The aim is to find which of 8 films that contain indium has an ionisation energy of 5.48 eV, within 0.07 eV. The ionisation energy is calculated for one candidate at a time with PBEsol in Quantum ESPRESSO 7.5. The mean nearest-neighbour distance of each candidate, known from earlier calculations, is listed in the following table.

```
candidate         crystal structure                    film  mean nearest-neighbour distance (Å)
InS(001)                       Pnnm                   5.9 Å                                 2.43
AlInO3(100)                    C2/m                  12.6 Å                                 1.85
InN(110)                zinc blende                   5.3 Å                                 2.08
In2SbAs(110)                      –  9 Å, Sb at the surface                                 2.65
ScInO3(0001)                    R-3                   9.6 Å                                 2.05
GaIn2AsP2(11-20)               P3m1                   8.2 Å                                 2.45
ScZnInO4(11-20)                 R3m                   6.8 Å                                 1.97
InAuTe2(11-20)                  R3m                   6.8 Å                                 2.71
```

The choice was guided by a trend found in earlier results for films that contain indium: where the mean nearest-neighbour distance is larger, the ionisation energy is mostly lower. The search begins with AlInO3(100), which gives 6.70 eV. Since the result is too high, InS(001) is chosen next for its larger mean nearest-neighbour distance of 2.43 Å. Its calculated value is 5.49 eV. This crystal is therefore the one sought.